The task is to find the strain along [001] under uniaxial stress at which CoSi (P2_13) has a density of 6.76 g/cm³, to within 0.01 g/cm³. Calculations with PBEsol, performed in GPAW, provide the answer. Each run must use one of the following settings: -1, 0, +1 and +2 %.

The first run, at +2 %, gives 6.73 g/cm³.

The value obtained so far is too low. Since stretching a crystal usually lowers its density, the next run uses +1 %, which gives 6.76 g/cm³.

The result falls within the tolerance, and the search stops after two runs.